Which of 12 crystals of space group I4/mmm has a mean nearest-neighbour distance of 2.106 Å, to within 0.040 Å? The mean nearest-neighbour distance is calculated with SevenNet-0 in SevenNet 0.13.0, one candidate at a time.

The mean atomic mass of each candidate is already known and is listed below.

```
candidate,mean atomic mass (u)
Mg6CdO7,26.45
Sc2InN3,41.13
Ca2ZnN2,34.71
Sn4PbTe4Se,127.14
NbW2,153.53
In3Ag,113.08
Sr4P2O,61.20
In2Cd5Ag,112.44
LaC2,54.31
Co2Ni3Si10,38.32
LaFe2Si2,61.35
Al2SeO2,32.99
```

In earlier results for crystals of space group I4/mmm, the mean nearest-neighbour distance was mostly larger where the mean atomic mass was higher. This rule, limited to crystals of space group I4/mmm, informs the selection. The search starts with LaFe2Si2, whose mean nearest-neighbour distance comes out at 2.470 Å. Above the target, so the search moves to a lower mean atomic mass. Mg6CdO7, with 26.45 u, gives 2.103 Å. The crystal matches the target of 2.106 Å, so no further crystals need checking.